Setting the minimum direct gap of Ga3InSe4 (P3m1) by strain along [11-20] under uniaxial stress

The minimum direct gap of Ga3InSe4 (P3m1) depends on the strain along [11-20] under uniaxial stress. Target: 0.459 eV, tolerance 0.020 eV. Each run is a PBE+D3(BJ) calculation in Quantum ESPRESSO 7.5. We can run at -2.4, -1.2, 0, +1.2 and +2.4 % and at no other setting.

We begin at +2.4 % and get 0.349 eV.

Run one was made at an extreme setting and came out too low. That leaves settings on one side only. 0 % is next, with a result of 0.545 eV.

By a straight line through the last two results, the target lies at about +1.1 %. Closest setting: +1.2 %. It gives 0.448 eV.

The run at +1.2 % gives 0.448 eV. This is within tolerance. Done in three runs.